# Searching crystals that contain oxygen for a given band gap

This search looks for a crystal with a band gap of 2.10 eV, within 0.10 eV, among 9 crystals that contain oxygen. The band gap is calculated with r2SCAN+D3(BJ)-ATM in the unnamed plane-wave code, one candidate at a time. Earlier calculations give the formation energy for every candidate. They are listed below.

```
candidate	formation energy (eV/atom)
K2TaNbO6 (Fm-3m)	-2.881
TaNbO5 (P1)	-2.934
CaGaAsO (P6_3mc)	-1.824
La2O3 (P-3m1)	-3.723
Bi2SeO6 (Ccce)	-1.125
LaSc2BiO6 (R3)	-3.216
SrTa2O6 (P-31m)	-3.280
H5SeC9ClO (P-1)	-0.132
InBrO (Fddd)	-1.145
```

For crystals that contain oxygen, earlier results show a trend. Where the formation energy is higher, the band gap is mostly smaller. The choice of candidates follows this trend.

The search begins with La2O3, which gives a band gap of 4.23 eV. This result is too high. The next candidate therefore has a higher formation energy. It is CaGaAsO, with a formation energy of -1.824 eV/atom. Its result is 2.10 eV. This crystal is the one that was looked for. The search ends here.